To find where the maximum zone-centre phonon frequency without LO shift of Al4AsP3 (P-43m) equals 415 cm⁻¹ within 1 cm⁻¹, we vary the biaxial strain in the (111) plane and calculate each setting with PBE in VASP 6.6.1. We compute this quantity only at -0.75, 0, +0.75 and +1.5 %.

Starting at +1.5 %, we obtain a value of 409 cm⁻¹. The search starts at one end of the range, where the value turns out too low. The remaining settings all lie on one side, and the run with 0 % returns 415 cm⁻¹. This result lies within the tolerance, and the search ends.